We search 12 crystals that contain nitrogen for a crystal whose minimum direct gap is 5.88 eV to within 0.20 eV. Each candidate is calculated separately with PBE0@PBE, using GPAW 26.7.0. The crystal structures used here had been relaxed beforehand with PBEsol. We already have the mean atomic mass for each crystal, as follows.

```
candidate          mean atomic mass (u)
LiH2N (I-4)                           6
AlIn3N4 (P3m1)                       53
Al2GaBN4 (I-4)                       24
Ca4SbBr2N (I-4m2)                    57
Al7InN8 (Cm)                         26
Al5GaP3N3 (Cm)                       28
Al4GaInN6 (P3m1)                     31
Y2GaN3 (I4/mmm)                      48
Al2InN3 (P3m1)                       35
AlGa3In2N6 (P3m1)                    46
Hf3Si3N8 (R3)                        52
Mg2SiGeN4 (P2_1)                     26
```

The choice is guided by earlier results for crystals that contain nitrogen, in which a higher mean atomic mass mostly goes with a smaller minimum direct gap.

The search begins with Al2GaBN4, for which the minimum direct gap is 4.98 eV. The result lies below the target, so we pick LiH2N, whose mean atomic mass of 6 u is lower. Its result is 5.79 eV. This crystal meets the target within the tolerance, and no further candidates need to be checked.